The question is at which biaxial strain in the (0001) plane the minimum direct gap of BeF2 (P3_121) comes to 10.87 eV, within 0.01 eV. It is settled by HSE06@PBE calculations run in GPAW. Structures were relaxed beforehand with PBEsol. Possible settings: -0.75, 0, +0.75 and +1.5 % only.

Run one is at 0 % and gives 10.85 eV. Too low, with no direction known from one run. Second run at −0.75 %: 10.90 eV. No available setting gives 10.87 eV within the tolerance. Between the neighbours −0.75 % and 0 % it would be reached at about −0.30 %, judging by a straight line through their results. Closest run: 0 %, 10.85 eV.